To find the share of S replaced by Se at which CuInS2 (P-4m2) attains a lattice parameter a of 4.13 Å, within 0.01 Å, we performed a series of r2SCAN calculations with VASP. Since runs are possible only at 0, 12.5, 62.5, 87.5 and 100 %, the answer is restricted to these values.

The first calculation, at 87.5 %, gives 4.10 Å.

With the value below the target and only one run available, we probed the dependence with a calculation at 62.5 %, which gives 4.05 Å.

The previous step took the value further from the target, and the next calculation was therefore made at 100 %, on the other side. It yields 4.12 Å.

The run at 100 % meets the target with a value of 4.12 Å, concluding the search after three runs.